# Screening single layers by electron affinity

The target is an electron affinity of 3.810 eV, with a tolerance of 0.100 eV. There are 11 single layers to choose from. Each electron affinity comes from a revPBE+D3(BJ) calculation in VASP. Previously calculated values of the mean nearest-neighbour distance are shown below. Each row is one candidate.

```
candidate  mean nearest-neighbour distance (Å)
AlB2N3                                  1.5244
Sb2TeSe2                                2.8622
Al2BN3                                  1.5844
Bi2PICl2                                2.7441
BiSbTeSe2                               2.8906
Sb2PICl2                                2.6556
Si2CO2                                  1.7194
AlN                                     1.8045
PbI2                                    3.2432
GaSe                                    2.4598
BN                                      1.4515
```

The choice of candidate relies on earlier results for single layers. In those results, the electron affinity is mostly larger where the mean nearest-neighbour distance is larger.

The search starts with BN. The result is 1.093 eV.

The last result is too low. A larger mean nearest-neighbour distance should help, so BiSbTeSe2 (2.8906 Å) is calculated. It gives 4.433 eV.

A linear estimate from the last two results points to a mean nearest-neighbour distance near 2.6222 Å. The closest remaining candidate is Sb2PICl2 (2.6556 Å). Its result is 3.844 eV.

This crystal meets the target. No further candidates were checked.